The aim is to identify, among 10 crystals of space group I-4m2, one with a mean nearest-neighbour distance of 2.5564 Å within 0.0300 Å, and to this end the candidates are calculated one at a time with PET-MAD-S 1.6 in UPET. For all candidates the mean atomic mass is known in advance, as the following table shows.

```
candidate   mean atomic mass (u)
Al3Ga5N8                   33.85
Ga2InSb2N                  85.30
In2CuSbS2                  79.84
Al3Sb2P                    59.24
Li2InSbSe4                 70.79
TiSiN                      29.99
NiCu2Ag                    73.41
AlGa4N5                    37.59
LaLuV2O8                   45.31
Zn5SeS4                    53.41
```

For crystals of space group I-4m2, earlier results indicate that a higher mean atomic mass mostly comes with a larger mean nearest-neighbour distance. This relation is used to direct the search.

The first candidate is NiCu2Ag, and its mean nearest-neighbour distance is calculated to be 2.6099 Å.

Because the value exceeds the target, Al3Sb2P is tried next, since its mean atomic mass of 59.24 u is lower. It returns 2.5470 Å.

This is accordingly the crystal that the search set out to find.